Strain along [010] under uniaxial stress needed for a target volume per atom in Si4Ge5Sn (Cm)

At which strain along [010] under uniaxial stress does the volume per atom of Si4Ge5Sn (Cm) reach 22.28 Å³, within 0.02 Å³? Calculations with PBEsol in VASP 6.6.1 answer this. The data set covers -1.5, -0.75, 0, +0.75 and +1.5 % and no other settings.

At 0 %, the first run gives 22.49 Å³.
Because stretching a crystal usually gives it more volume, a value that is too high calls for a move to −0.75 %. The run with −0.75 % gives 22.39 Å³.
A linear estimate from the last two runs gives about −1.58 %. We run at the nearest setting, −1.5 %, and get 22.29 Å³.
This is within the tolerance. The search ends here.

All runs from this search are listed below in the order they were made.

| strain (%) | volume per atom (Å³) |
|---|---|
| 0 | 22.49 |
| −0.75 | 22.39 |
| −1.5 | 22.29 |